The question is which of 10 crystals of three elements has a band gap of 1.46 eV, to within 0.20 eV. We answer it with PBE0 calculations in the unnamed code, one candidate at a time. The following table gives the mean atomic mass of each candidate, available before the search.

```
candidate         structure  mean atomic mass (u)
Al2SbP               Pmc2_1                    52
KNbO3                  Amm2                    36
TlGaSe2                C2/c                   108
Ga3BAs4                Amm2                    65
Al2GaP3                P3m1                    36
CdAl2O4              spinel                    33
KCdF3      cubic perovskite                    42
CsSnI3               P4/mbm                   126
TlBiSe2                R-3m                   143
CsHgBr3    cubic perovskite                   115
```

Among crystals of three elements, a higher mean atomic mass mostly goes with a smaller band gap in earlier results. We use this trend to choose the next candidate. Starting with CdAl2O4, we find a band gap of 5.26 eV. To bring the value down, we select CsHgBr3, whose mean atomic mass of 115 u is higher, and obtain 0.00 eV. The value falls short of the target, and we choose Ga3BAs4, whose mean atomic mass is lower at 65 u. It gives 1.58 eV. The result identifies this crystal as the one sought.